### Locating a crystal with a given surface energy among films that contain strontium

Which of 12 films that contain strontium has a surface energy of 0.91 J/m², within 0.02 J/m²? This is found by calculations with PBE in VASP 6.6.1, one candidate at a time. Values of mean nearest-neighbour distance from earlier calculations are available for all candidates. They are shown here.

```
candidate,crystal structure,film,mean nearest-neighbour distance (Å)
SrZrO3(100),Pnma,5.9 Å,2.0962
Sr4Bi2O(100),I4/mmm,12.6 Å,2.8903
Sr2ZnWO6(010),P2_1/c,11.4 Å,2.0150
SrZn2As2(11-20),P-3m1,4.3 Å,2.5988
SrZrGaSb(010),Amm2,8.4 Å,2.8834
SrCdSi3(100),I4mm,9.3 Å,2.6453
BaSrZrHfO6(100),I-4,5.9 Å,2.1119
SrZn2Sb2(11-20),P-3m1,9.1 Å,2.8119
SrCaSi(001),Pnma,9.1 Å,3.0380
Sr2TiSnO6(100),I4/m,5.7 Å,2.0259
Sr2CuO3(100),Immm,7.1 Å,2.0873
SrZnAlSi2(11-20),P3m1,4.2 Å,2.5887
```

For films that contain strontium, earlier results indicate that a larger mean nearest-neighbour distance mostly goes with a lower surface energy. The candidates are chosen with this in mind.

First, SrZrO3(100) is calculated. The result is 0.97 J/m².

The result is too high. A larger mean nearest-neighbour distance is therefore sought. BaSrZrHfO6(100) is chosen (2.1119 Å), and it gives 0.91 J/m².

This crystal is accordingly the one looked for, and no further crystals are examined.